We search 10 crystals of two elements for a band gap of 0.71 eV. The tolerance is 0.09 eV. Candidates are calculated one at a time with r2SCAN+D3(BJ) in the unnamed plane-wave code.

The following table lists the mean nearest-neighbour distance of the candidates. All values come from earlier calculations.

| candidate | structure | mean nearest-neighbour distance (Å) |
|---|---|---|
| CO2 | Pnma | 1.1605 |
| BiCl | C2/m | 2.8305 |
| PtS2 | CdI2 type | 2.3873 |
| Ga2Te5 | C2/m | 2.6630 |
| TaAl5 | R32 | 2.7242 |
| Ti2Sn | P6_3/mmc | 2.7391 |
| As2Te3 | R-3m | 2.8527 |
| GaS | C2/m | 2.3303 |
| TiSe2 | R3m | 2.5650 |
| VTe2 | P6_3/mmc | 2.7046 |

The trend holds within crystals of two elements. Earlier results link a larger mean nearest-neighbour distance to a smaller band gap in most cases. So the mean nearest-neighbour distance guides the choice.

1. We start with GaS. The result is 2.26 eV.
2. Above the target, so we move to a larger mean nearest-neighbour distance. Ga2Te5 (2.6630 Å) yields 0.54 eV.
3. The linear estimate from the last two results is a mean nearest-neighbour distance of about 2.6301 Å. Among the remaining candidates, TiSe2 is nearest, with 2.5650 Å. The result is 0.00 eV.
4. The rule of thumb does not hold for TiSe2. Its result moved away from the target. Clearly, the mean nearest-neighbour distance is not the only factor. We are below the target. We pick a crystal with a smaller mean nearest-neighbour distance. That is PtS2, with 2.3873 Å, and it gives 0.76 eV.

So PtS2 is the answer: it gives 0.76 eV. The search used four runs.